Search among films that contain sulfur for a given electron affinity

Which of 14 films that contain sulfur has an electron affinity within 0.080 eV of 5.653 eV? Candidates are calculated one by one with PBE in VASP. Geometries come from a prior relaxation with PBEsol. The following values of the band gap come from earlier calculations on the candidates.

| candidate | crystal structure | film | band gap (eV) |
|---|---|---|---|
| Zn2Cd3Se2S3(11-20) | R3m | 6.1 Å | 1.849 |
| Ba3Ca2S5(110) | – | 11 Å, Ca at the surface | 1.417 |
| SrSnS3(010) | Pnma | 5.8 Å | 1.642 |
| HfSO(001) | P2_13 | 11.3 Å | 2.105 |
| CdHg2S3(11-20) | P3m1 | 4.2 Å | 1.487 |
| PdPtSe2S2(001) | P2_1/c | 11.2 Å | 0.244 |
| Cd2SeS(11-20) | P3m1 | 10.5 Å | 1.589 |
| Ge3Sn3S4O8(001) | – | 8 Å, S at the surface | 0.515 |
| GaCuSeS(010) | Cc | 15.4 Å | 0.955 |
| Pb5TeSeS3(11-20) | R3m | 8.6 Å | 1.177 |
| CdPbSeS(11-20) | R3m | 8.2 Å | 1.293 |
| GeS2(110) | I-42d | 9.8 Å | 2.023 |
| NaBiS2(11-20) | R-3m | 4.0 Å | 2.333 |
| PdS2(010) | Pbca | 5.6 Å | 0.696 |

The candidates are films that contain sulfur. For such films that contain sulfur, earlier results link a larger band gap with a smaller electron affinity in most cases. The choice relies on this link.

The first candidate is Ba3Ca2S5(110), with an electron affinity of 3.074 eV.

The value falls short of the target, so the search moves to a smaller band gap. Ge3Sn3S4O8(001), at 0.515 eV, gives 5.702 eV.

Ge3Sn3S4O8(001) meets the target with 5.702 eV, after two runs in total.